For WMoO6 (P4mm), we need the pressure at which its density comes to 5.50 g/cm³ within 0.01 g/cm³. We find it with PBE runs in Quantum ESPRESSO. Runs can only be done at 0, 1.5, 3 and 4.5 GPa.

Starting at 0 GPa, the calculation yields 5.41 g/cm³. It is known that pressure raises the density. As the current value is too low, the search moves to 3 GPa and obtains 5.56 g/cm³. Drawing a straight line through the last two points puts the target near 1.8 GPa. We run the closest available setting, 1.5 GPa, and get 5.50 g/cm³. This lies within the tolerance of the target, so the search ends after three runs.